**Finding the pressure at which BAs (zinc blende) reaches a set lattice parameter a**

The task is to find the pressure at which BAs (zinc blende) has a lattice parameter a of 4.6763 Å, within 0.0070 Å. The runs use PBE in VASP. Only the following settings are available: 0, 4, 8, 12 and 16 GPa.

A first calculation at 16 GPa yields 4.6603 Å. The value so far is too low. Since pressure usually shortens the lattice parameters, the next setting is 12 GPa, which gives 4.6937 Å. The target of 4.6763 Å lies between the results for 12 GPa and 16 GPa, which are neighbouring settings, but neither result is within the tolerance. The closest is 16 GPa, with 4.6603 Å. A straight line between the two results reaches the target at about 14.1 GPa.